## Search over biaxial strain in the (0001) plane for a target density of states near the Fermi level in TiMoS4 (P-6m2)

For TiMoS4 (P-6m2), we vary the biaxial strain in the (0001) plane until the density of states near the Fermi level matches 0.236 states/eV per atom within 0.005 states/eV per atom. All runs use r2SCAN+D3(BJ) in GPAW. The available settings are limited to -1, 0, +1 and +2 %.

The search begins at 0 %, which gives 0.272 states/eV per atom. The value exceeds the target. To find the direction, we run a second calculation at +2 %, which gives 0.348 states/eV per atom. From a straight line through the two most recent runs, the target lies at roughly −0.9 %. At −1 %, the closest available setting, we find 0.239 states/eV per atom. The search therefore ends after three runs, since the result falls within the tolerance.